The aim is to find, among 13 crystals that contain cobalt, one with a shear modulus of 30 GPa, give or take 2 GPa. Candidates are calculated one by one with MACE-MPA-0 in MACE.

From previous calculations, the volume per atom of every candidate is known. The table lists them.

| candidate | volume per atom (Å³) |
|---|---|
| Mn3Co3Sb2As (P-62m) | 14.7 |
| MnCoNi5Pd (Pmm2) | 11.8 |
| Co2Ni3Si10 (I4/mmm) | 13.2 |
| Co2Ni2SiGe (P-6m2) | 11.2 |
| CoRhRu (P3m1) | 13.2 |
| FeCo2Si (Heusler) | 11.1 |
| Al2CoNi (Cmcm) | 11.8 |
| Fe7Co (C2/m) | 11.8 |
| CoNiRuGe6 (P3m1) | 16.1 |
| Al2Co3Ag3 (Fmmm) | 14.3 |
| In4Co7Au (P2/m) | 14.5 |
| CoAgRu2 (Pmmm) | 14.2 |
| Co2NiCu3Ir2 (P2) | 12.4 |

For crystals that contain cobalt, earlier data suggest the volume per atom and the shear modulus mostly move in opposite directions: a larger volume per atom usually means a lower shear modulus. This steers the search.

1. For the first candidate, CoRhRu, the calculated shear modulus is 145 GPa.
2. That is too high, so a crystal with a larger volume per atom is next: CoNiRuGe6, whose volume per atom is 16.1 Å³. It gives 31 GPa.

That matches 30 GPa closely enough, so this crystal is the one.